The question was which of 9 crystals of the CsCl type came to a maximum zone-centre phonon frequency without LO shift of 117.03 cm⁻¹, within 9.00 cm⁻¹. Candidates were calculated one after the other with LAK in VASP. The table below records the volume per atom of the candidates, taken from earlier calculations.

```json
[
  {"candidate": "CsBr", "volume per atom (Å³)": 40.46},
  {"candidate": "AlIr", "volume per atom (Å³)": 13.53},
  {"candidate": "OsSi", "volume per atom (Å³)": 12.78},
  {"candidate": "CsI", "volume per atom (Å³)": 49.37},
  {"candidate": "AlNi", "volume per atom (Å³)": 12.10},
  {"candidate": "AlPt", "volume per atom (Å³)": 14.63},
  {"candidate": "InPd", "volume per atom (Å³)": 18.75},
  {"candidate": "TaRu", "volume per atom (Å³)": 16.35},
  {"candidate": "CsCl", "volume per atom (Å³)": 35.33}
]
```

Earlier results for crystals of the CsCl type showed that those with a larger volume per atom mostly had a lower maximum zone-centre phonon frequency without LO shift. This guided the choice of candidates.

A first calculation on CsI gave a maximum zone-centre phonon frequency without LO shift of 61.15 cm⁻¹.

Result too low. Moved to a smaller volume per atom with CsBr (40.46 Å³): 73.25 cm⁻¹.

The last result was below the target. Next was CsCl, chosen for its smaller volume per atom of 35.33 Å³, and it gave 100.99 cm⁻¹.

Since the value was too low, the next candidate needed a smaller volume per atom. InPd, at 18.75 Å³, was run and gave 112.41 cm⁻¹.

That matched the target of 117.03 cm⁻¹ within the tolerance, and the search among crystals stopped here.